### A search among crystals that contain aluminium for a specified formation energy

Among 10 crystals that contain aluminium, a crystal with a formation energy of −2.423 eV/atom, within 0.090 eV/atom, is sought. The candidates are calculated individually with PBEsol in GPAW. Earlier calculations provide the mean nearest-neighbour distance for every candidate, as given in the following table.

```
candidate	structure	mean nearest-neighbour distance (Å)
Al2Cu2SeS3	C2	2.29
MnAl4Co2Ni	Cmmm	2.47
Al2InSbP2	Cm	2.44
Al2CoO4	spinel	1.93
AlInAsP	R3m	2.47
YAl2N3	Cmc2_1	1.95
AlInSbAs	P3m1	2.56
Hf6AlSiC4	P-6m2	2.36
TiTaAl10	P312	2.79
ScAlSnPbO6	R3	2.03
```

Previous calculations on crystals that contain aluminium show that a higher formation energy is mostly found together with a larger mean nearest-neighbour distance. The next candidate is chosen with this in mind. Calculation begins with AlInAsP, which gives −0.319 eV/atom. The last value being too high, Al2CoO4 follows, with a smaller mean nearest-neighbour distance of 1.93 Å. It returns −2.368 eV/atom. Al2CoO4 meets the target with −2.368 eV/atom, after two runs.